Among 14 crystals that contain gallium, we search for one whose formation energy equals -1.1243 eV/atom to within 0.0400 eV/atom. Each candidate is calculated in turn with LDA in VASP.

As a starting point, the following table gives the volume per atom of each candidate, taken from earlier calculations.

\begin{tabular}{lrr}
\hline
candidate & structure & volume per atom (Å³) \\
\hline
GaIn2P3 & Cc & 22.94 \\
Ga6Sb5As & P3m1 & 26.87 \\
Ga6As5P & P3m1 & 21.65 \\
AlGa2N3 & P3m1 & 10.82 \\
Al2Ga3Sb3As2 & R3m & 25.79 \\
Ba2ScGaO4F2 & I4/mmm & 13.02 \\
Al2GaAs3 & I-4m2 & 22.37 \\
Ga2CO & P-6m2 & 11.30 \\
AlGaIn6N8 & P3m1 & 13.87 \\
Ga3Sb2As & I-4m2 & 25.85 \\
GaIn3Te4 & I422 & 28.57 \\
Ga3AsP2 & I-4m2 & 20.41 \\
GaSe & R3m & 23.37 \\
AlGa5Sb4As2 & C222 & 26.00 \\
\hline
\end{tabular}

Earlier results give a useful pointer here: among crystals that contain gallium, those with a larger volume per atom tend, in most cases, to have a higher formation energy as well.

We begin with Ga3Sb2As, for which the calculation gives -0.1580 eV/atom.

Being above the target, this result leads us to Ga3AsP2, which has a smaller volume per atom of 20.41 Å³. The calculation returns -0.3766 eV/atom.

This is too high, so a crystal with a smaller volume per atom is chosen next: AlGaIn6N8, with a volume per atom of 13.87 Å³. It gives -0.4473 eV/atom.

Since the value is too high, we move to a crystal with a smaller volume per atom, namely AlGa2N3 at 10.82 Å³. Its result is -1.1176 eV/atom.

Since this result falls within the tolerance, this is the crystal that was sought, found after four runs.